This section concerns the biaxial strain in its plane needed for the electron affinity of Pb2SeS (single layer) to reach 2.808 eV, within a tolerance of 0.008 eV. I ran HSE06@PBE calculations in GPAW at successive settings. The crystal structures were relaxed beforehand with LDA. Calculations can be carried out only at the following settings: 0, +0.5, +1 and +2 %.

I began at 0 % and obtained 2.764 eV. My first run, at an end of the range of settings, fell short of the target. With every remaining setting on one side of it, I continued with +0.5 % and obtained 2.809 eV. The result agrees with the target within the tolerance, and the search was complete after two runs. Interpolating between the runs, exactly 2.808 eV would be reached at about +0.489 %.